Which of 15 films with (010) faces has a surface energy of 2.009 J/m², within 0.090 J/m²? The surface energy is calculated for one candidate at a time, with SevenNet-l3i5+D3(BJ) in SevenNet 0.13.0. The mean nearest-neighbour distance of every candidate is known from earlier calculations. Here they are.

```
candidate	crystal structure	film	mean nearest-neighbour distance (Å)
ScAl3N4(010)	Cm	8.1 Å	1.871
HfO2(010)	P2_1/c	10.4 Å	2.025
SiGeO4(010)	Pmn2_1	17.3 Å	1.810
YF3(010)	Pnma	6.9 Å	2.262
AlIn2AsP2(010)	Cm	6.2 Å	2.438
AlInCu2O4(010)	C2/m	6.0 Å	1.864
Ga3InAs4(010)	Cm	10.2 Å	2.470
YTaPb2O6(010)	Amm2	12.4 Å	2.069
ZrSi3O8(010)	Cmmm	9.5 Å	1.782
MgZnO2(010)	Cmmm	3.9 Å	1.949
SiO2(010)	Pna2_1	10.6 Å	1.602
Sb4Te3Se3(010)	C2/m	4.2 Å	2.678
Zn2CdO3(010)	Imm2	15.0 Å	1.995
CdPdO3(010)	Cc	14.2 Å	1.997
Mg2ZnHgSe4(010)	Cm	10.5 Å	2.506
```

Among films with (010) faces, a larger mean nearest-neighbour distance mostly goes with a lower surface energy. Earlier results show this. We use it to pick the next candidate.

The first candidate is CdPdO3(010). Its surface energy comes out at 0.614 J/m². This falls short. A smaller mean nearest-neighbour distance should help, so SiO2(010) is tried. Its mean nearest-neighbour distance is 1.602 Å, its result 2.042 J/m². That is close enough to 2.009 J/m². The search ends after two runs.